The question was at which share of Si replaced by Sn the volume per atom of Si5Ge3 (Cm) reached 30.87 Å³, within 0.50 Å³. It was answered with SevenNet-l3i5 calculations in SevenNet. Runs were available for 0, 40, 60, 80 and 100 %, and only for these.

At 40 %, the starting point, the result was 25.02 Å³.

A second run was made at 60 %, because the value was too low and one run did not show the direction. This run gave 26.71 Å³.

A further step in the same direction, to 80 %, gave 28.66 Å³.

Moving in the same direction, the next run was at 100 %, which gave 30.86 Å³.

The result lay within the tolerance of the target, so no further runs were made.